## Searching over pressure for a target band gap in CaTe (rock salt)

The task is to find the pressure at which CaTe (rock salt) has a band gap of 2.205 eV. A result within 0.006 eV counts. We use HSE06@PBE in GPAW. The structures used here were not relaxed with the same method. They had been relaxed with PBEsol first. Keep in mind that we cannot pick any setting we like. Runs exist for 0, 0.5, 1 and 1.5 GPa and nothing else.

We start at 0 GPa. The result is 2.325 eV. The first run sat at the edge of the available settings. Its result was too high, so every remaining candidate lies on one side. We try 1 GPa and get 2.244 eV. A linear estimate from the last two runs puts the target near 1.48 GPa. We take the closest setting we have, 1.5 GPa. The result is 2.206 eV. That meets the target of 2.205 eV. The answer is 1.5 GPa, with 2.206 eV. It took three runs.

All runs are collected in the following table. They appear in the order in which they were done.

| pressure (GPa) | band gap (eV) |
|---|---|
| 0 | 2.325 |
| 1 | 2.244 |
| 1.5 | 2.206 |